Task: among 9 films with (10-10) faces, find one with a surface energy of 0.96 J/m² ± 0.08 J/m². Each candidate is calculated separately with LDA in VASP. For every candidate, the mean nearest-neighbour distance is already available from previous calculations and is listed below.

| candidate | crystal structure | film | mean nearest-neighbour distance (Å) |
|---|---|---|---|
| Al2GaInO6(10-10) | P-3m1 | 10.9 Å | 1.878 |
| AgAuSn2(10-10) | P-3m1 | 11.2 Å | 2.744 |
| TiMoN2(10-10) | P-3m1 | 7.3 Å | 2.057 |
| HfTi2CN2(10-10) | P-3m1 | 10.6 Å | 2.042 |
| Co2NiSi6(10-10) | P-3m1 | 6.5 Å | 2.255 |
| Sc2VN3(10-10) | P-3m1 | 7.9 Å | 2.014 |
| Pd3Ir(10-10) | P-3m1 | 9.4 Å | 2.643 |
| Al5W(10-10) | P6_322 | 8.4 Å | 2.638 |
| InNi(10-10) | P6/mmm | 10.4 Å | 2.507 |

In earlier results for films with (10-10) faces, mean nearest-neighbour distances and surface energies mostly move in opposite directions: a larger mean nearest-neighbour distance, a lower surface energy. The selection follows this trend.

The first candidate is HfTi2CN2(10-10), with a surface energy of 3.49 J/m². Since that is too high, AgAuSn2(10-10), with a larger mean nearest-neighbour distance of 2.744 Å, is next. Result: 0.84 J/m². Linear estimate: mean nearest-neighbour distance ≈ 2.712 Å. Closest remaining candidate: Pd3Ir(10-10), at 2.643 Å. Result: 2.11 J/m². Outcome after three runs: no hit. The expected range for the mean nearest-neighbour distance is 2.643 Å to 2.744 Å, and no candidate left untried lies in it. The value for AgAuSn2(10-10) came closest, at 0.84 J/m².